Among 9 crystals of three elements, we look for an effective electron mass of 0.311 mₑ within 0.040 mₑ. Candidates are run one after another with PBE in GPAW 26.7.0. Known values of the minimum direct gap, taken from earlier calculations, are given for all candidates in the table.

| candidate | minimum direct gap (eV) |
|---|---|
| Ga2SeS (Pmn2_1) | 1.53 |
| Cs4PbCl6 (R-3c) | 4.26 |
| Ca3PbF8 (Cmmm) | 5.07 |
| HfGeO4 (Pmmm) | 0.97 |
| Pb2SbBr (P3m1) | 0.67 |
| HfNF (Pmn2_1) | 2.75 |
| AlGa4As5 (Cm) | 0.45 |
| GaCuS2 (P6_3/mmc) | 0.69 |
| Al2HgS4 (I-4) | 2.13 |

For crystals of three elements, earlier results mostly pair a larger minimum direct gap with a larger effective electron mass. Candidates are picked with this in mind.

First up is Ca3PbF8: 1.251 mₑ. Too high. Moving to a smaller minimum direct gap, we try Ga2SeS (1.53 eV) and get 0.326 mₑ. This crystal is the one sought, so the search ends after two runs.